# Finding the strain along [010] under uniaxial stress that gives Nb2Mo2CN3 (P2/m) a desired density

Suppose we need the density of Nb2Mo2CN3 (P2/m) to be 8.558 g/cm³, within 0.009 g/cm³. Calculations with PBE in VASP 6.6.1 tell us which strain along [010] under uniaxial stress achieves this. Calculations are available only at the following settings: -2, -1, 0, +1 and +2 %.

We begin at 0 % and obtain 8.579 g/cm³. With the result too high, we can rely on a simple physical fact: stretching a crystal usually lowers its density. The setting that this suggests next is +1 %, and it gives 8.535 g/cm³. The two neighbouring settings 0 % and +1 % bracket the target of 8.558 g/cm³, and neither comes within the tolerance. The nearer result belongs to 0 % and equals 8.579 g/cm³. Drawing a straight line between the two results suggests that the target would be reached at about +0.5 %.